# Finding the biaxial strain in the plane normal to [001] at which IrO2 (rutile) reaches a target shortest interatomic distance

At what biaxial strain in the plane normal to [001] is the shortest interatomic distance of IrO2 (rutile) 1.978 Å, to within 0.002 Å? We find out with r2SCAN calculations in the unnamed plane-wave code. Runs are possible only at -0.74, 0, +0.27, +1.27 and +1.6 %.

We start at -0.74 % and get 1.949 Å.

Because stretching a crystal usually moves its atoms apart, a value that is too low calls for a step toward +0.27 %. That run yields 1.962 Å.

By a straight line through the two latest runs, the target falls at about +1.51 %. The closest setting, +1.6 %, yields 1.979 Å.

That is within the tolerance. The search ends after three runs.